Calculations with PBEsol in VASP are used to find out at which biaxial strain in the (0001) plane the strain normal to the plane of HfSiC2 (R3m) equals 1.029 %, to within 0.100 %. Runs are available only at the following settings: -2, -1, +1 and +2 %.

The starting point is +1 %, and the result there is −0.541 %. The current result is too low. Since a crystal that is stretched in a plane usually gets thinner across it, the next setting is chosen on the side that corrects this, which is −1 %. It gives 0.533 %. A linear estimate from the last two results places the target near −1.9 %. The next run is therefore at −2 %, the closest setting available, and it gives 1.060 %. This result is within the tolerance, so the search ends here.